We seek the biaxial strain in the (001) plane at which Nb2AlCu (Pmmm) has a Fermi velocity of 3.86 ×10⁵ m/s. A deviation of 0.02 ×10⁵ m/s is accepted. The Fermi velocity is calculated with r2SCAN, using VASP. Runs are possible at -1, 0, +1 and +2 %, and at no other setting.

We begin at −1 %. The result is 4.23 ×10⁵ m/s. The value from the first run is too high. That run used the outermost setting, so nothing lies further in that direction. We therefore turn to 0 %, and obtain 4.10 ×10⁵ m/s. A straight line through the last two runs reaches the target at about +1.8 %. The nearest available setting is +2 %. It gives 3.85 ×10⁵ m/s. That value falls within the tolerance, and the search stops here.